At which biaxial strain in the (010) plane does the density of ZrWMo2N4 (P2/m) come to 10.363 g/cm³, within 0.020 g/cm³? The question was answered with PBEsol calculations carried out in VASP 6.6.1. Runs are available at -2, -1, 0, +1 and +2 % and at no other settings, which means the setting in question can only be one of these.

The initial run is made at +2 % and gives 10.241 g/cm³. It is known that stretching a crystal usually lowers its density. With the current value too low, this pointed the search toward +1 %, and the run there gave 10.369 g/cm³. The result is within the tolerance of the target, which concludes the search. An interpolation between the runs places the exact value of 10.363 g/cm³ at roughly +1.05 %.